Tuning the lattice parameter a of CdSnO2 (P4mm) through the pressure

Our aim is to find the pressure at which CdSnO2 (P4mm) has a lattice parameter a of 3.865 Å, within 0.002 Å. To this end we carry out a series of r2SCAN+rVV10 calculations in VASP. The calculations, however, can be carried out only at 0, 1.5, 3 and 4.5 GPa, so any answer has to come from among these settings.

The first run, at 3 GPa, gives 3.852 Å. To correct a value that is too low, we use the fact that pressure usually shortens the lattice parameters. It points to 1.5 GPa as the next setting, for which we find 3.865 Å. Since this is within the tolerance of the target, the search ends at this point.